It was to be determined which of 8 crystals of four elements has an elastic constant C13 of 39 GPa within 5 GPa. Candidates were calculated one after the other using the unnamed code at the HISS level.

The table below gives the volume per atom of each candidate, as obtained in earlier calculations.

| candidate | volume per atom (Å³) |
|---|---|
| Zn2SiSnO6 (R3) | 9.6 |
| MgCu2SiSe4 (I-42m) | 22.0 |
| Sr2NiCuP2 (P-6m2) | 20.2 |
| MgAg2SiSe4 (I-42m) | 25.1 |
| Zn2AlAgTe4 (I-42m) | 29.5 |
| Ca6SiGeO2 (P4/mmm) | 20.8 |
| Ti2SiGeO8 (I-4m2) | 9.8 |
| SiGeSn2O8 (I-4m2) | 10.7 |

The selection is guided by earlier results for crystals of four elements, in which a larger volume per atom mostly went with a lower elastic constant C13.

The first candidate was Ca6SiGeO2, for which an elastic constant C13 of 27 GPa was obtained. The value falls short of the target. Accordingly, Sr2NiCuP2, whose volume per atom is smaller at 20.2 Å³, was calculated next and yielded 36 GPa. This crystal is therefore the one that was sought, and the search is ended.